### Selecting from crystals of three elements by volume per atom

LDA calculations in GPAW 26.7.0, one candidate at a time, are used to find which of 10 crystals of three elements reaches a volume per atom of 16.38 Å³ within 0.70 Å³. The table gives the known mean atomic mass of every candidate.

<table>
<tr><th>candidate</th><th>structure</th><th>mean atomic mass (u)</th></tr>
<tr><td>Mg2SbBr</td><td>R3m</td><td>62.6</td></tr>
<tr><td>Si3Ge4Sn</td><td>P-43m</td><td>61.7</td></tr>
<tr><td>Sc4Co7Ge6</td><td>Im-3m</td><td>60.5</td></tr>
<tr><td>WSiC2</td><td>P-4m2</td><td>59.0</td></tr>
<tr><td>Sc3AgN</td><td>Pm-3m</td><td>51.3</td></tr>
<tr><td>Cs2ZnS2</td><td>Ibam</td><td>79.1</td></tr>
<tr><td>TiTaMo2</td><td>Pmmm</td><td>105.2</td></tr>
<tr><td>LiNbO3</td><td>cubic perovskite</td><td>29.6</td></tr>
<tr><td>SrAg2Si2</td><td>I4/mmm</td><td>71.9</td></tr>
<tr><td>NaNbO3</td><td>cubic perovskite</td><td>32.8</td></tr>
</table>

Earlier results for crystals of three elements show that a higher mean atomic mass mostly goes with a larger volume per atom, which guides the choice.

The calculation begins with Mg2SbBr and yields 30.69 Å³.

Since the value lies above the target, we turn to LiNbO3, whose mean atomic mass is lower at 29.6 u. It gives 11.69 Å³.

A linear estimate places the target near a mean atomic mass of 37.7 u. The closest remaining candidate, NaNbO3 at 32.8 u, yields 11.83 Å³.

This is too low, so a crystal with a higher mean atomic mass follows: Sc3AgN (51.3 u), giving 16.21 Å³.

The search stops here: this is the crystal sought.